This section seeks the biaxial strain in the (001) plane at which RuO2 (rutile) attains a density of 7.298 g/cm³, to within 0.020 g/cm³, using PBEsol as implemented in Quantum ESPRESSO. Calculations are available only at -3.6, -2.4, -1.2 and 0 %, so the answer can be given only in terms of these settings.

A first calculation at 0 % gives a value of 7.175 g/cm³. The value obtained so far is too low, and since stretching a crystal usually lowers its density, the next run was placed at −1.2 %, which gave 7.287 g/cm³. The result is thus within the tolerance, which concludes the search after two runs.